The density of states near the Fermi level of sheets that contain manganese and the search for a target value

Among 13 sheets that contain manganese, one with a density of states near the Fermi level of 0.528 states/eV per atom, within 0.010 states/eV per atom, is sought. Candidates are calculated one at a time with rev-vdW-DF2 in VASP. From earlier calculations, the mean nearest-neighbour distance of every candidate is already known.

| candidate | form | mean nearest-neighbour distance (Å) |
|---|---|---|
| MnOF | single layer | 1.90 |
| MnPSe3 | single layer | 2.32 |
| MnFeCl4 | single layer | 2.48 |
| MnSiS3 | single layer | 2.32 |
| MnNiSe2 | 4 layers | 2.36 |
| Mn2TeSe | 3 layers | 2.42 |
| TiMnSe3 | single layer | 2.54 |
| MnFeTe2 | 4 layers | 2.57 |
| TiMnS2Br2 | 2 layers | 2.46 |
| MnNiTe2 | 4 layers | 2.56 |
| MnInPCl | 2 layers | 2.55 |
| MnSeS | single layer | 2.36 |
| Mn2P2Te3S3 | single layer | 2.32 |

The choice rests on earlier results for sheets that contain manganese, in which a larger mean nearest-neighbour distance mostly comes with a higher density of states near the Fermi level.

1. The search starts with MnFeCl4, which gives 0.662 states/eV per atom.
2. That lies above the target. Choosing a smaller mean nearest-neighbour distance leads to MnPSe3, at 2.32 Å, which gives 0.408 states/eV per atom.
3. The last two results, joined by a straight line, suggest a mean nearest-neighbour distance of about 2.40 Å. Among the remaining crystals, Mn2TeSe at 2.42 Å is closest. It gives 0.664 states/eV per atom.
4. That is too high, so a crystal with a smaller mean nearest-neighbour distance comes next: MnNiSe2, with 2.36 Å. It gives 0.525 states/eV per atom.

This crystal is the one that was looked for, so the search ends here.